The biaxial strain in the (010) plane at which Zn2SeS (Pmn2_1) reaches the mean nearest-neighbour distance I was after

Using PBE+D3(BJ) in VASP 6.6.1, I looked for the biaxial strain in the (010) plane at which the mean nearest-neighbour distance of Zn2SeS (Pmn2_1) equals 2.371 Å to within 0.001 Å. Only the following settings could be computed: -0.8, 0, +0.8 and +1.6 %.

The first calculation, at 0 %, comes out at 2.359 Å. So far the value was too low. It is well established that stretching a crystal usually moves its atoms apart, so the next setting to try was +0.8 %, and it gave 2.365 Å. Fitting a straight line to the last two runs points to about +1.60 %. The nearest setting, +1.6 %, gives 2.371 Å. This is within the tolerance, so the search is over.